# Ta2VMoC4 (C2/m): solving for the biaxial strain in the (001) plane at a wanted volume per atom

The aim is the biaxial strain in the (001) plane at which Ta2VMoC4 (C2/m) has a volume per atom of 10.359 Å³ (tolerance 0.020 Å³). Runs were done with MACE-MPA-0 in MACE. Only -1, 0, +1 and +2 % can be run, and nothing in between.

At 0 % the result is 10.500 Å³. The last value is too high, and stretching a crystal usually gives it more volume. The next setting is therefore -1 %, with a result of 10.366 Å³. The target was 10.359 Å³, and this result is within the tolerance, which ends the search.